Among 12 crystals of space group P2/m, which one has an effective hole mass equal to 1.993 mₑ, to within 0.060 mₑ? We answer this by calculating the effective hole mass of candidates in turn, using PBE in SIESTA 5.4.2.

Earlier calculations have provided the band gap for every candidate. These are collected in the following table.

| candidate | band gap (eV) |
|---|---|
| La4SeSO4 | 2.7 |
| ZrHf3O8 | 3.6 |
| Sc7InN8 | 0.4 |
| LaLuF6 | 6.4 |
| Sr4ZrHfO8 | 3.5 |
| NaCrTeS4 | 0.5 |
| Ba4SnPbO8 | 1.2 |
| Mg8ZnCdO10 | 2.7 |
| Zn4SiSnO8 | 1.6 |
| Sc5InN6 | 0.5 |
| MgZnPb6Se8 | 0.4 |
| LuYF6 | 7.2 |

In earlier results for crystals of space group P2/m, those with a larger band gap have mostly had a larger effective hole mass, so we choose candidates with this in mind.

The search opens with Sc5InN6, which gives 0.425 mₑ. That is too low, so we turn to a crystal with a larger band gap: Sr4ZrHfO8, whose band gap is 3.5 eV. It gives 1.335 mₑ. From a linear estimate, a band gap of about 5.7 eV should hit the target. Of the remaining crystals, LaLuF6 is closest at 6.4 eV, and its result is 3.760 mₑ. A linear estimate from the last two results points to a band gap of roughly 4.3 eV. Among those not yet tried, ZrHf3O8 lies nearest with 3.6 eV, and we obtain 2.019 mₑ. With this result we have found the crystal sought, and the search ends.